Among 15 crystals that contain magnesium, which one has a shear modulus of 13.9 GPa, within 2.0 GPa? SevenNet-l3i5 calculations in SevenNet are run for one candidate at a time. The formation energy of each candidate is known from earlier calculations. The table lists them.

| candidate | structure | formation energy (eV/atom) |
|---|---|---|
| SrMg2N2 | P4mm | −0.622 |
| Mg2GaInO5 | P6_3/mmc | −2.157 |
| MgCdPb2As4 | I-4 | −0.072 |
| Li4Mg2GaAu | R3m | −0.343 |
| Mg2ZnSiO5 | Cmme | −2.420 |
| MgZnCd2O4 | Amm2 | −1.492 |
| MgHg2SeS2 | P3m1 | −0.537 |
| Rb2LuYMg8Sb8 | C2/m | −0.541 |
| Mg3ZnF8 | Immm | −3.268 |
| LiMg2In2Ni3 | P-4m2 | −0.239 |
| MgHfAs2 | I-42d | −0.510 |
| Mg4GaCuO6 | P2/m | −2.104 |
| Mg2ZrTiO6 | P4/mmm | −2.434 |
| LuMgScGe2 | Cmmm | −0.702 |
| MgZnGeSnO6 | R3 | −1.814 |

For crystals that contain magnesium, earlier results indicate that the shear modulus is mostly lower where the formation energy is higher. The search uses this to decide which candidate to try.

Run 1 is Rb2LuYMg8Sb8. Its shear modulus comes out as 17.4 GPa. Too high. Next is a crystal with a higher formation energy, MgHfAs2 at −0.510 eV/atom. Result: 10.3 GPa. That is too low. So the next candidate has a lower formation energy: MgHg2SeS2, with −0.537 eV/atom. It gives 14.8 GPa. That matches 13.9 GPa. Search done after three runs.